This search asks which of 12 crystals that contain copper reaches a density of 9.614 g/cm³, within 0.200 g/cm³. We use PBEsol in VASP and calculate one candidate at a time.

The mean atomic mass is already known for every candidate and is listed in the table below.

\begin{tabular}{lrr}
\hline
candidate & structure & mean atomic mass (u) \\
\hline
ZnCu2SnSe2S2 & P1 & 66.66 \\
Cs2GaCuCl6 & Fm-3m & 61.18 \\
ScAlCu2 & Heusler & 49.76 \\
Co2NiCu & Cmmm & 60.03 \\
CoNiCu & P3m1 & 60.39 \\
Cu6AsP3 & R-3m & 54.91 \\
CdCu3Sn2O8 & Imm2 & 47.75 \\
Cu3Ag & Cu3Au type & 74.63 \\
TaGaNi3Cu3 & Pmmm & 77.17 \\
NiCu4Pd7Sn4 & P-43m & 95.79 \\
NiCu & Pmma & 61.12 \\
Al3GaCu4O8 & C2/m & 33.30 \\
\hline
\end{tabular}

Among crystals that contain copper, earlier results show that the density is mostly higher when the mean atomic mass is higher. This guided which candidate we tried.

1. The first candidate is CoNiCu, and its density comes out as 9.389 g/cm³.
2. We need to bring the value up, so the next crystal should have a higher mean atomic mass. We pick Cs2GaCuCl6 (61.18 u) and get 4.212 g/cm³.
3. The result for Cs2GaCuCl6 moved away from the target, against the rule of thumb. So the mean atomic mass is not all that counts, and we continue the search. Since we are below the target, we look for a higher mean atomic mass. For NiCu4Pd7Sn4 it is 95.79 u, and the result is 10.700 g/cm³.
4. Since we are above the target, we look for a lower mean atomic mass. For TaGaNi3Cu3 it is 77.17 u, and the result is 10.633 g/cm³.
5. This is too high, so we next take a crystal with a lower mean atomic mass: ZnCu2SnSe2S2, whose mean atomic mass is 66.66 u. It gives 5.269 g/cm³.
6. Drawing a straight line through the last two results, we expect the target near a mean atomic mass of 75.17 u. The closest remaining candidate is Cu3Ag (74.63 u), which yields 9.738 g/cm³.

This crystal is therefore the one we set out to find, with 9.614 g/cm³ as the target, and no further candidates needed checking.